## On the choice of biaxial strain in the (001) plane for a given strain normal to the plane of Mn2ZnO4 (Imma)

Calculations with PET-OMat-S, performed in UPET, are used to determine the biaxial strain in the (001) plane at which the strain normal to the plane of Mn2ZnO4 (Imma) equals -0.8 % to within 0.1 %. Within this study, a crystal can be evaluated at -1, -0.5, +0.5 and +1 % only.

A first calculation is made at +1 % and returns -1.5 %.
The result up to this point is too low. Given that a crystal that is stretched in a plane usually gets thinner across it, the setting +0.5 % is examined next. It gives -0.8 %.
The target of -0.8 % is thereby met within the tolerance, and the search stops here.